# Finding the wanted ionisation energy among films that contain oxygen

Which of 9 films that contain oxygen has an ionisation energy of 2.78 eV, to within 0.10 eV? I answer it with PBEsol in Quantum ESPRESSO, one candidate after another. Earlier calculations give the band gap for each candidate, listed below.

| candidate | crystal structure | film | band gap (eV) |
|---|---|---|---|
| BaO(110) | rock salt | 7.8 Å | 1.727 |
| LiSiNO(100) | Pca2_1 | 7.8 Å | 3.553 |
| TiO2(001) | – | 14 Å, O at the surface | 2.656 |
| GeO2(0001) | P3_121 | 9.5 Å | 3.523 |
| Hf2Ti2SeO7(100) | – | 8 Å, Se at the surface | 2.602 |
| CsReO4(001) | I4_1/amd | 14.7 Å | 4.220 |
| GaInCu2O4(11-20) | P-3m1 | 7.8 Å | 0.294 |
| SnSiO4(010) | Pc | 16.0 Å | 2.701 |
| ZnSn2O3(100) | C2/m | 13.3 Å | 1.745 |

I let earlier results for films that contain oxygen guide the choice. In those, the ionisation energy is mostly higher where the band gap is larger.

1. CsReO4(001) goes first, at 7.44 eV.
2. The value is too high. Next is BaO(110), with a smaller band gap of 1.727 eV, and it gives 2.79 eV.

This meets the target 2.78 eV within the tolerance, and the search ends with this crystal.